Screening crystals of space group P4/mmm for a set Fermi velocity

We search 11 crystals of space group P4/mmm for a Fermi velocity of 5.2 ×10⁵ m/s, allowing 0.3 ×10⁵ m/s either way. One candidate at a time, the Fermi velocity is calculated with LDA in GPAW 26.7.0. Before these calculations, all structures were relaxed with PBE. The table below lists the mean atomic mass of each candidate, which is already known.

| candidate | mean atomic mass (u) |
|---|---|
| TiCrN2 | 32.0 |
| NiCu | 61.1 |
| La2AlCu | 92.1 |
| TaVC2 | 64.0 |
| InAu | 155.9 |
| ZrCrN2 | 42.8 |
| InCuAu2 | 143.1 |
| FeCu3 | 61.6 |
| HfCrN2 | 64.6 |
| HfNbC2 | 73.9 |
| CrMoN2 | 44.0 |

For crystals of space group P4/mmm, earlier results point to a simple trend: the mean atomic mass and the Fermi velocity tend to rise together, so a higher mean atomic mass mostly means a higher Fermi velocity. That trend guides our choice.

The first candidate is CrMoN2, and its Fermi velocity comes out at 3.6 ×10⁵ m/s.

That is too low, so next we take a crystal with a higher mean atomic mass: TaVC2, whose mean atomic mass is 64.0 u. It gives 5.1 ×10⁵ m/s.

This is the crystal we were looking for.